To find which of 14 crystals of space group R3m reaches a minimum direct gap of 1.718 eV within 0.200 eV, the candidates are calculated in turn with HSE06 in VASP 6.6.1. The calculations start from structures that were relaxed earlier with PBEsol.

Each candidate's mean atomic mass is already known. The table below lists these values.

```
candidate,mean atomic mass (u)
HfSi3O8,33
MgGaInO4,39
MgSnSeC,58
BaSrHf2O6,68
HgPbSeS,130
ZnSiN2,30
Mg3Hg2SeS4,68
BaSr2TiMoO8,45
ZnBeS2,35
Cd2SeS,84
AlInO3,38
Ge4SnTe4Se,100
AlGa4P5,46
Cd5Se4S,91
```

The choice of candidates is guided by earlier results for crystals of space group R3m: there, a higher mean atomic mass mostly comes with a smaller minimum direct gap. For the first candidate, BaSr2TiMoO8, the calculation gives 4.262 eV. Since the value is too high, a candidate with a higher mean atomic mass is chosen next. This is Cd2SeS, whose mean atomic mass is 84 u, and its result is 1.710 eV. The search is complete after two runs, because this crystal matches the target within the tolerance.